The target is a density of 8.58 g/cm³ with a tolerance of 0.30 g/cm³, among 12 crystals of space group P6/mmm. Calculations use PBEsol in GPAW, one candidate at a time.

The mean atomic mass of each candidate is already known:

| candidate | mean atomic mass (u) |
|---|---|
| KGa9Co2 | 65.37 |
| Ge2Sn | 87.99 |
| ScCo3B2 | 40.56 |
| BaAs2 | 95.72 |
| YSi2 | 48.36 |
| RbIn3Se2 | 97.98 |
| KAl9Co2 | 33.32 |
| LaPd2Ge3 | 94.94 |
| NaLaPt10 | 176.06 |
| NiGe | 65.66 |
| LaIr3Si2 | 128.62 |
| KIn9Co2 | 99.20 |

Among crystals of space group P6/mmm, a higher mean atomic mass has mostly gone with a higher density in earlier results, and the search uses this.

The search starts with KAl9Co2, which yields 3.17 g/cm³. To raise the value, the next choice has a higher mean atomic mass: LaPd2Ge3, with 94.94 u, giving 8.50 g/cm³. With this result, the crystal fits the target of 8.58 g/cm³, and no further candidates are needed. The search took two runs.